Calculations with mBJ in VASP are used to find which of 10 crystals that contain aluminium reaches an effective electron mass of 0.26 mₑ, within 0.02 mₑ. We go through the candidates one by one. These results rest on structures relaxed with r2SCAN, which is another method than the one used here.

We start from values found in earlier calculations. The following table gives the band gap for each candidate.

```
candidate,structure,band gap (eV)
AlInCdTe2S2,C2,2.04
Al2Ga2PN3,Pm,1.04
Al2Ga2SbAs2P,Aem2,1.43
LuAlGa2O6,Cm,4.43
Rb2NaAlF6,Fm-3m,10.84
Sc3Al2InN6,Pmm2,1.96
Sc6AlIn3N10,Amm2,1.27
AlIn2Sb3,Imm2,0.82
AlCuF4,P-43m,1.81
ScAlGa2In4O12,P1,3.51
```

Among crystals that contain aluminium, a larger band gap has mostly gone with a larger effective electron mass in earlier results. This helps us decide which candidate to try.

The search opens with AlCuF4, whose effective electron mass turns out to be 0.68 mₑ.

The value is above the target. We therefore choose AlIn2Sb3, which has a smaller band gap of 0.82 eV, and obtain 0.06 mₑ.

Following the straight line through the last two results leads to a band gap near 1.14 eV. The best match left is Al2Ga2PN3, at 1.04 eV. Its value is 0.26 mₑ.

The result lies within the tolerance, so we have found the crystal we wanted after three runs.